### Finding the biaxial strain in the (0001) plane at which ZnHgTeSe (R3m) reaches a target volume per atom

At which biaxial strain in the (0001) plane does the volume per atom of ZnHgTeSe (R3m) reach 30.8 Å³, within 0.1 Å³? We answer this with PBE calculations in CP2K 2026.2. Only a fixed set of settings can be used. These are -1.2, 0, +1.2 and +2.4 %.

We begin with 0 % and obtain 30.3 Å³. From physics we know that stretching a crystal usually gives it more volume. The current value is too low, so we move to +1.2 %. The result is 30.8 Å³. The value matches 30.8 Å³ within the tolerance, and no further run is needed.